The search covers 14 films with (100) faces that contain oxygen and looks for an ionisation energy of 5.23 eV within 0.20 eV. Each candidate is calculated in turn with PBE in Quantum ESPRESSO 7.5. The table lists the mean nearest-neighbour distance for each candidate, taken from earlier calculations.

```
candidate       crystal structure    film  mean nearest-neighbour distance (Å)
Sr2TiSnO6(100)               I4/m   5.7 Å                               2.0219
Zn2CdO3(100)                   C2  10.2 Å                               1.9918
Na4ZrCO6(100)                  C2  14.0 Å                               1.8255
SrBiBrO2(100)                Cmcm   8.8 Å                               2.4381
HfSnO4(100)                  Cmmm  10.3 Å                               2.0333
ZrTiO4(100)                 I-4m2   7.8 Å                               1.9176
K4I2O(100)                 I4/mmm  10.7 Å                               2.8943
LaCuSeO(100)               P4/nmm   8.1 Å                               2.3481
SrHfO3(100)                I4/mcm   5.8 Å                               2.1010
SiO2(100)                  Pna2_1  10.3 Å                               1.5855
BaSeO4(100)                  Pnma   9.2 Å                               1.8353
SnO2(100)                  rutile  12.1 Å                               2.0635
SnSiO4(100)                   I-4   8.0 Å                               1.6897
ZnSiO3(100)                  C2/m  17.8 Å                               1.8098
```

Among films with (100) faces that contain oxygen, earlier results show that a larger mean nearest-neighbour distance mostly goes with a lower ionisation energy. This guides the choice of candidates.

The search starts with SnSiO4(100), whose ionisation energy comes out as 8.35 eV. Too high. A candidate with a larger mean nearest-neighbour distance is next, LaCuSeO(100) (2.3481 Å), which gives 3.62 eV. The last two results give a linear estimate of about 2.1240 Å for the mean nearest-neighbour distance, so SrHfO3(100), at 2.1010 Å, is next. It gives 5.30 eV. This crystal is the match, found after three runs.